We wanted to find the shear strain between [1-100] and [0001] at which TiMo3CN3 (P3m1) had a mean nearest-neighbour distance of 2.1297 Å, give or take 0.0010 Å. For that we ran LDA in SIESTA. Only the settings 0, +1.12, +2.25 and +3.38 % are admissible for the calculations.

We started at 0 % and got 2.1373 Å. That first run, at the outermost setting, gave a value that was too high. Nothing lay past it, so we went the other way to +2.25 %, and the result was 2.1225 Å. The linear estimate from the last two runs put the target at about +1.2 %, so we went to +1.12 %, the nearest available setting. That gave 2.1301 Å. This result was close enough to the target of 2.1297 Å, and the search ended after three runs.

To keep track, we put all of those runs into one table, in the order we ran them.

| strain (%) | mean nearest-neighbour distance (Å) |
|---|---|
| 0 | 2.1373 |
| 2.25 | 2.1225 |
| 1.12 | 2.1301 |